The aim is an elastic constant C12 of 123.94 GPa, within 3.00 GPa, among 9 crystals that contain nitrogen. Each candidate gets its own BLYP calculation in SIESTA 5.4.2.

Previous calculations give these mean nearest-neighbour distances for the candidates.

| candidate | mean nearest-neighbour distance (Å) |
|---|---|
| TiN (rock salt) | 2.1532 |
| ScN (rock salt) | 2.2809 |
| AlB2PN2 (P3m1) | 1.6818 |
| MgTiN2 (P3m1) | 2.0574 |
| NbN (rock salt) | 2.2444 |
| AlN (wurtzite) | 1.9205 |
| ZrN (rock salt) | 2.3282 |
| Si3N4 (P6_3/m) | 1.7631 |
| Mg3ZnN (Pm-3m) | 2.3398 |

Previous data on crystals that contain nitrogen link a larger mean nearest-neighbour distance to a lower elastic constant C12 in most cases, and that steers which candidate comes next.

Mg3ZnN is calculated first and gives 46.52 GPa. Below target, so the next pick is MgTiN2, whose mean nearest-neighbour distance, 2.0574 Å, is smaller. Result: 301.18 GPa. A linear estimate from the last two results places the target near a mean nearest-neighbour distance of 2.2539 Å. The closest remaining candidate is NbN (2.2444 Å), which gives 144.09 GPa. The linear estimate from the last two results is a mean nearest-neighbour distance of about 2.2684 Å. Of the crystals left, ScN, at 2.2809 Å, is nearest, and it gives 100.09 GPa. Ending the search at this point. The runs made so far, read together with the search rule, place the mean nearest-neighbour distance of the wanted crystal between 2.2444 Å and 2.2809 Å. No candidate left untried has a mean nearest-neighbour distance in that interval. The nearest we came was NbN's value of 144.09 GPa.